The volume per atom of AlBN2 (Cm) was calculated with VASP at the PBE level for several values of the biaxial strain in the (001) plane, until a value of 8.905 Å³ was reached within 0.020 Å³. Runs can be performed only at the settings -1, -0.5, 0, +0.5 and +1 %, and no intermediate values are accessible.

A value of 8.842 Å³ resulted from the initial run at 0 %. The value obtained so far was too low. Since stretching a crystal usually gives it more volume, the search moved to +1 %, which gave 8.993 Å³.

A linear estimate based on the last two results places the target near +0.42 %. The closest available setting is +0.5 %, at which 8.917 Å³ was obtained. This result agrees with the target within the tolerance, so that no further runs were required.